The question addressed is which biaxial strain in the (11-20) plane brings the density of Ba2ZrVS6 (P-3m1) to 4.017 g/cm³, within 0.007 g/cm³. Answers are obtained from CHGNet 0.3.0 calculations carried out in the chgnet package. Within this study, a crystal can be evaluated at -1.5, -0.75, 0, +0.75 and +1.5 % only.

A first calculation is made at 0 % and returns 4.050 g/cm³. The result up to this point is too high. Given that stretching a crystal usually lowers its density, the setting +0.75 % is examined next. It gives 4.015 g/cm³. This is within the tolerance around the target, and no further runs are needed. The search required two runs in total.